# Finding the biaxial strain in its plane at which MoSeS (single layer) has a given band gap

We want the band gap of MoSeS (single layer) to be 1.77 eV, within 0.02 eV. The question is which biaxial strain in its plane gives this. Calculations with r2SCAN in VASP answer it. The allowed settings are -2, -1, 0, +1 and +2 %. We cannot run a calculation at any other setting.

At 0 %, the first calculation gives 1.61 eV.

We are too low, but one run cannot show the way. The next run is at +2 %. It gives 1.22 eV.

A linear estimate from the last two runs gives about -0.8 %. The nearest available setting is -1 %. There we get 1.70 eV.

We moved in the right direction but fell short. We go on to -2 %. The result is 1.76 eV.

That is within the tolerance, and no further run is needed.